# Screening crystals that contain mercury for a target maximum zone-centre phonon frequency without LO shift

Calculations with PET-OMAD-S in UPET 0.3.1, done for one candidate at a time, are used to find which of 12 crystals that contain mercury has a maximum zone-centre phonon frequency without LO shift of 377.01 cm⁻¹, within 7.00 cm⁻¹.

Known values of mean nearest-neighbour distance, from earlier calculations, are collected in the table below for all candidates.

| candidate | mean nearest-neighbour distance (Å) |
|---|---|
| Zn3Hg3TeSe2S3 (P31m) | 2.421 |
| MgHg2S3 (I-4m2) | 2.494 |
| ZnHg2PbSe4 (R3m) | 2.613 |
| Hg5Te4S (Imm2) | 2.698 |
| ZnHg2PbTe4 (R3m) | 2.792 |
| ZnCdHgTe3 (P3m1) | 2.723 |
| Ag3Hg (Cu3Au type) | 2.914 |
| HgSnAsN (R3m) | 2.334 |
| ZnHgS2 (P4/mmm) | 2.620 |
| ZnHg2PbS4 (R3m) | 2.496 |
| Hg5Se4S (R3m) | 2.620 |
| ZnHg2Te3 (I-4m2) | 2.733 |

In earlier results for crystals that contain mercury, those with a larger mean nearest-neighbour distance were mostly the ones with a lower maximum zone-centre phonon frequency without LO shift. This is used to pick the next candidate. First comes Hg5Te4S, whose maximum zone-centre phonon frequency without LO shift comes out as 238.25 cm⁻¹. Since the result is too low, the next candidate has a smaller mean nearest-neighbour distance. Zn3Hg3TeSe2S3, with 2.421 Å, gives 293.60 cm⁻¹. For HgSnAsN, chosen for its smaller mean nearest-neighbour distance of 2.334 Å after a result that was too low, the calculation gives 377.71 cm⁻¹. With this crystal found, the search is complete after three runs.